At which strain along [0001] under uniaxial stress does the uniaxial stress of SiO2 (P3_121) come to 1.6 GPa, within a tolerance of 0.2 GPa? To answer this, a series of SevenNet-l3i5 calculations was run in SevenNet. Calculations are available only at -2, -1, +1 and +2 %, so the answer can be given only in terms of these settings.

Starting at -2 %, the first run returns -1.7 GPa. The value obtained so far is too low, and since more stretching needs more tensile stress, the next run was placed at -1 %, which gave -0.9 GPa. The last two runs, joined by a straight line, suggest that the target lies at about +2.1 %. The next run therefore uses +2 %, the nearest setting available, and gives 1.7 GPa. With this value inside the tolerance, the search is complete, having taken three runs in total.

The table below summarises these runs, each listed in its place in the sequence of the work.

<table>
<tr><th>strain (%)</th><th>uniaxial stress (GPa)</th></tr>
<tr><td>-2</td><td>-1.7</td></tr>
<tr><td>-1</td><td>-0.9</td></tr>
<tr><td>2</td><td>1.7</td></tr>
</table>